**Finding the biaxial strain in the (110) plane that gives RbZnF3 (cubic perovskite) a chosen volume per atom**

Let us ask at what biaxial strain in the (110) plane the volume per atom of RbZnF3 (cubic perovskite) equals 14.05 Å³, allowing a tolerance of 0.03 Å³. The answer comes from calculations with PBEsol, made in VASP 6.6.1. Only a discrete set of settings can be examined here, namely -1, 0, +1 and +2 %.

We begin at 0 % and obtain 13.89 Å³. The value so far is too low. Since stretching a crystal usually gives it more volume, the next setting lies on the side that corrects this, and it is +1 %. It gives 14.06 Å³.

The target of 14.05 Å³ is thus met within the tolerance, and the search ends. Between the runs, interpolation puts the point where the value is exactly 14.05 Å³ at about +0.94 %.